# Finding the biaxial strain in the (0001) plane that gives PtSnS4 (P3m1) a set effective hole mass

The task: find the biaxial strain in the (0001) plane that gives PtSnS4 (P3m1) an effective hole mass of 1.164 mₑ, within 0.020 mₑ. We calculate with rev-vdW-DF2 in VASP 6.6.1. We can run the calculation only at -3, -2, -1 and 0 %.

Run one uses 0 % and yields 1.076 mₑ.

With the first run placed at the extreme end of the range and its result too low, the search could only move in one direction. -1 % was therefore tried next, giving 1.162 mₑ.

That is close enough to 1.164 mₑ, and we stop here after two runs.